Question: which of 10 crystals of space group Cc has a band gap of 1.3 eV, within 0.1 eV? Method: r2SCAN in VASP, one candidate per run. Structures were relaxed beforehand with PBEsol. For all candidates, the mean atomic mass is known in advance. It is listed here.

| candidate | mean atomic mass (u) |
|---|---|
| Mg2SiGeO6 | 25 |
| Al3AsP2 | 36 |
| Ge2N2O | 38 |
| BaPBr | 83 |
| HfSi2N4 | 42 |
| AlGaInAs3 | 73 |
| NbCuSO2 | 44 |
| Mg2SiSnO6 | 29 |
| InCuSeS | 72 |
| HfSiGeN4 | 48 |

The choice is guided by earlier results for crystals of space group Cc. In these, a higher mean atomic mass mostly comes with a smaller band gap. HfSi2N4 is calculated first. It gives 2.3 eV. Above the target. The search turns to HfSiGeN4, whose mean atomic mass is 48 u, a higher value. Its result is 1.9 eV. The result is above the target. The next candidate should have a higher mean atomic mass. InCuSeS, at 72 u, gives 0.3 eV. Search closed without a match after three runs. The results so far and the search rule put the wanted mean atomic mass between 48 u and 72 u. No untried candidate has a mean atomic mass in that interval. The closest result was that of HfSiGeN4, at 1.9 eV.